Finding the share of Fe replaced by Ru that gives FeSn (P6/mmm) a chosen net spin moment per atom

We ask at which share of Fe replaced by Ru the net spin moment per atom of FeSn (P6/mmm) reaches 0.64 μB, within 0.03 μB, and answer with PBEsol calculations in VASP. We treat the settings as a discrete list: 0, 33.3, 66.7, 83.3 and 100 %. A run at any value outside this list is not possible.

Our first setting is 0 %. It gives 0.85 μB.

Our first choice is the setting at one end of the range, and the result is too high. Only one side is left to search. We continue with 66.7 %, which gives 0.50 μB.

If we draw a straight line through the last two results, it hits the target near 40 %. At 33.3 %, the nearest setting, we obtain 0.65 μB.

With this value inside the tolerance, the search is complete after three runs.